For CaSnBi2O6 (R-3), a density of 7.461 g/cm³ is wanted, within 0.020 g/cm³. The biaxial strain in the (0001) plane that gives it is found from PBE+D3(BJ) calculations in SIESTA. The runs are limited to -1.5, -0.75, 0, +0.75 and +1.5 %.

The search is started at +1.5 %. The result is 7.133 g/cm³. +0.75 % is chosen next. The reason is that the current value is too low and stretching a crystal usually lowers its density. The run at +0.75 % gives 7.213 g/cm³. The last two runs are joined by a straight line. It meets the target at about -1.58 %. At -1.5 %, the nearest setting, 7.448 g/cm³ is found. The target of 7.461 g/cm³ is therefore reached within the tolerance. The search stops here.